Finding a crystal with a target minimum optical phonon frequency among crystals of space group P6_222

Among 10 crystals of space group P6_222, I look for a minimum optical phonon frequency of 46.9 cm⁻¹ within 5.0 cm⁻¹. Each candidate is calculated in turn with PET-OMAD-S in UPET. From earlier calculations, I have the following values of volume per atom for the candidates.

```
candidate  volume per atom (Å³)
CrSi2                    11.597
MoPb2                    21.729
SrPt2Si                  19.822
ZnTe                     25.185
ZnSe                     20.170
NbSi2                    14.402
CdTe                     30.394
WSi2                     13.325
TaSi2                    14.311
VSi2                     12.447
```

For crystals of space group P6_222, earlier results indicate that the minimum optical phonon frequency is mostly lower where the volume per atom is larger. This guides my choice.

A first calculation for MoPb2 yields 40.0 cm⁻¹.

The result falls short of the target. I therefore choose ZnSe, whose volume per atom is smaller at 20.170 Å³, and obtain 45.6 cm⁻¹.

This crystal is the one sought, as its value is close enough to 46.9 cm⁻¹ to meet the tolerance.